## Search over biaxial strain in the (100) plane for a set strain normal to the plane in TiCu (P4/nmm)

Question: which biaxial strain in the (100) plane brings the strain normal to the plane of TiCu (P4/nmm) to 2.78 %, within 0.30 %? Method: r2SCAN in the unnamed code. Only -2.4, -1.2, +1.2 and +2.4 % can be used as settings.

The first run, at -1.2 %, gives 1.40 %. So far the result is too low. Since a crystal that is stretched in a plane usually gets thinner across it, the search moves to -2.4 %. The value there is 2.91 %. This is within the tolerance of the target. The search ends.